It is to be determined at which biaxial strain in the (100) plane the volume per atom of FeNiPdPt (Pmm2) reaches 12.763 Å³, within 0.020 Å³. This is answered by calculations with EAM in LAMMPS 22 Jul 2025. No setting other than -3.6, -2.4, -1.2 and 0 % can be used in a run.

The first run is made at -3.6 % and gives 12.525 Å³. The next setting is -1.2 %, since the value so far is too low and stretching a crystal usually gives it more volume. The run with -1.2 % returns 12.752 Å³. With this result inside the tolerance, the search is complete after two runs.